Selecting one of the crystals with the cubic perovskite structure by its volume per atom

A crystal with a volume per atom of 33.9 Å³, within 0.9 Å³, is sought among 8 crystals with the cubic perovskite structure. One candidate at a time is calculated with PBEsol+D3(BJ)+ATM in GPAW. For all candidates, the mean atomic mass is known in advance, as listed below.

| candidate | mean atomic mass (u) |
|---|---|
| SrFeO3 | 38.3 |
| CsSnI3 | 126.5 |
| SrNbO3 | 45.7 |
| CsPbCl3 | 89.3 |
| BaTaO3 | 73.3 |
| BaPbO3 | 78.5 |
| KAlO3 | 22.8 |
| HfPbO3 | 86.7 |

Earlier results are available for crystals with the cubic perovskite structure. They show that the volume per atom mostly rises with the mean atomic mass, so a higher mean atomic mass points to a larger volume per atom. This guides the selection. The first calculation, for SrFeO3, gives 10.8 Å³. This result is too low, so the next candidate should have a higher mean atomic mass. It is CsPbCl3, with a mean atomic mass of 89.3 u, and gives 34.1 Å³. The result agrees with the target of 33.9 Å³ within the tolerance. This crystal is the one looked for.